**Finding a crystal with a chosen elastic constant C44 among crystals of space group P4/mmm**

Among 9 crystals of space group P4/mmm, I looked for one with an elastic constant C44 of 121.8 GPa, within 1.0 GPa. I calculated the elastic constant C44 with EAM in LAMMPS 22 Jul 2025, one candidate at a time. Earlier calculations give the mean nearest-neighbour distance for all candidates. I list them below.

```
candidate  mean nearest-neighbour distance (Å)
AlCuPt6                                   2.71
FeAuPt2                                   2.72
Ni9PdPt2                                  2.53
Fe6CoPd5                                  2.62
Fe8Co7Pd                                  2.46
Ta2Al5Ag                                  2.76
Fe4Ni3Pt                                  2.51
Fe2Co5Ni                                  2.51
FeAg                                      2.76
```

For crystals of space group P4/mmm, the earlier data suggest a pattern: the mean nearest-neighbour distance and the elastic constant C44 mostly move in opposite directions. So when I needed a lower elastic constant C44, I looked at candidates with a larger mean nearest-neighbour distance. The first candidate was Fe2Co5Ni. Its elastic constant C44 came out as 104.3 GPa. To bring the value up, I turned to a crystal with a smaller mean nearest-neighbour distance. That was Fe8Co7Pd, at 2.46 Å, which gave 122.4 GPa. The value is close enough to 121.8 GPa, so this crystal is the one I wanted, found after two runs.